Calculations (PBEsol, VASP 6.6.1) are used to find at which pressure the lattice parameter a of GeSb2Te4 (I-4m2) equals 5.945 Å, to within 0.004 Å. Calculations can be carried out at 0, 0.5, 1 and 2 GPa and at no other settings.

The first run is made at 0 GPa. Result: 6.017 Å.
Result so far: too high. It is known that pressure usually shortens the lattice parameters. Accordingly, 0.5 GPa was run next and gave 5.999 Å.
The linear estimate is about 2.00 GPa. Nearest setting: 2 GPa. Result: 5.947 Å.
The result lies within the tolerance of the target, so the search was ended after three runs.

A record of all runs, in chronological order, is given below.

| pressure (GPa) | a (Å) |
|---|---|
| 0 | 6.017 |
| 0.5 | 5.999 |
| 2 | 5.947 |